This workflow searches for the biaxial strain in the (0001) plane that brings the density of TiSn3TeS7 (R3m) to 4.13 g/cm³ (tolerance 0.01 g/cm³). Each run is a PBE calculation in VASP. Calculations can be carried out only at -1.5, -0.75, 0, +0.75 and +1.5 %, so any answer is restricted to these settings.

A first calculation at 0 % returns 4.21 g/cm³. At this point the result is too high. It is known that stretching a crystal usually lowers its density, so the search moves to +0.75 %, obtaining 4.17 g/cm³.

Drawing a straight line through the two most recent points suggests about +1.50 %. The closest setting that can be used is +1.5 %, yielding 4.13 g/cm³. The result is close enough to 4.13 g/cm³, and the search stops here after three runs.